**Finding a crystal with a target band gap among crystals of space group Fm-3m**

The aim is to find, among 12 crystals of space group Fm-3m, one with a band gap of 11.798 eV to within 0.400 eV. Each candidate is calculated in turn with mBJ in VASP 6.6.1. Before these calculations, all structures were relaxed with a different method, PBEsol.

The known mean atomic mass of all candidates is listed in the following table.

| candidate | mean atomic mass (u) |
|---|---|
| WSeO6 | 45 |
| Ba2ZnTeO6 | 56 |
| Sr2GaSbO6 | 46 |
| Ba2MgSO6 | 43 |
| Sr2MgSO6 | 33 |
| K2MgZnF6 | 28 |
| K2AgBiI6 | 116 |
| Ca2MgSO6 | 23 |
| NaLi7F8 | 14 |
| KLaTi2O6 | 37 |
| Rb2SiF6 | 35 |
| Sr2ZrTiO6 | 41 |

Among crystals of space group Fm-3m, a higher mean atomic mass has mostly gone with a smaller band gap in earlier results, and the search uses this as a guide. The first candidate is Ba2MgSO6, and its band gap comes out as 3.216 eV. This is too low, so the next candidate has a lower mean atomic mass: Ca2MgSO6, with 23 u. It gives 4.575 eV. Too low. The next choice is NaLi7F8, whose mean atomic mass of 14 u is lower, and its result is 11.856 eV. That meets the target of 11.798 eV within the tolerance. The search ends here, after three runs.